Searching crystals of space group P4/mmm that contain silicon for a crystal with a given maximum zone-centre phonon frequency without LO shift

Among 14 crystals of space group P4/mmm that contain silicon, the search looks for one with a maximum zone-centre phonon frequency without LO shift of 434.15 cm⁻¹, within 20.00 cm⁻¹. Each candidate is calculated separately with SevenNet-l3i5 in SevenNet 0.13.0. Earlier calculations provide the bulk modulus for the candidates as follows.

| candidate | bulk modulus (GPa) |
|---|---|
| Co2NiRuSi8 | 172.0 |
| TiNiSi2 | 128.0 |
| Sr6SiGeO2 | 38.7 |
| La2MgSiO6 | 177.9 |
| La6ZnSiC2 | 61.0 |
| NaYSi2O6 | 215.3 |
| TiCo2RuSi8 | 143.4 |
| Ni5SiAs | 172.0 |
| La2ZnSiO6 | 182.0 |
| Ni3RuSi8 | 174.5 |
| BaSc4Si3 | 63.9 |
| BaCa4Si3 | 37.7 |
| MoSiGe | 202.2 |
| LaSiB12 | 162.9 |

Among crystals of space group P4/mmm that contain silicon, a higher bulk modulus mostly goes with a higher maximum zone-centre phonon frequency without LO shift, according to earlier results. This guides the choice of candidates. For NaYSi2O6, the first candidate, the result is 878.71 cm⁻¹. Too high. The next candidate, TiNiSi2, has a lower bulk modulus of 128.0 GPa and gives 342.83 cm⁻¹. A straight line through the last two results puts the target at a bulk modulus of about 142.9 GPa. Of the remaining candidates, TiCo2RuSi8 comes nearest, at 143.4 GPa, and gives 436.99 cm⁻¹. This crystal is the one that was looked for, and the search ends after three runs.